## A target minimum direct gap among films with (10-10) faces that contain nitrogen

A minimum direct gap of 0.4 eV, within 0.1 eV, is the target for a search among 10 films with (10-10) faces that contain nitrogen. Each candidate is calculated in turn with PBE in Quantum ESPRESSO.

For each candidate, the mean nearest-neighbour distance has been obtained in earlier calculations. The values are as follows.

| candidate | crystal structure | film | mean nearest-neighbour distance (Å) |
|---|---|---|---|
| ScAl2N3(10-10) | P-3m1 | 9.1 Å | 1.9743 |
| AlN(10-10) | P6_3/mmc | 11.5 Å | 1.8972 |
| Al3GaIn2N6(10-10) | P31m | 14.8 Å | 1.9296 |
| Sc2AlN3(10-10) | P-3m1 | 5.4 Å | 1.9426 |
| BN(10-10) | wurtzite | 6.6 Å | 1.4232 |
| ScInN2(10-10) | R-3m | 3.8 Å | 2.1330 |
| GaN(10-10) | wurtzite | 13.9 Å | 1.9226 |
| YAl2N3(10-10) | P-3m1 | 13.4 Å | 1.9517 |
| Sc2InN3(10-10) | – | 11 Å, N at the surface | 2.1355 |
| Sc2GaN3(10-10) | P-3m1 | 10.9 Å | 2.0637 |

Among films with (10-10) faces that contain nitrogen, a larger mean nearest-neighbour distance has mostly gone with a smaller minimum direct gap in earlier results. The choice of candidate is guided by this.

The first candidate is Al3GaIn2N6(10-10), with a calculated minimum direct gap of 1.3 eV.

A larger mean nearest-neighbour distance is sought because the last value is too high. The candidate Sc2GaN3(10-10) (2.0637 Å) is taken and gives 1.3 eV.

As the last value lies above the target, Sc2InN3(10-10), with a larger mean nearest-neighbour distance of 2.1355 Å, follows. It yields 0.4 eV.

This is the crystal that was looked for. The search is concluded after three runs.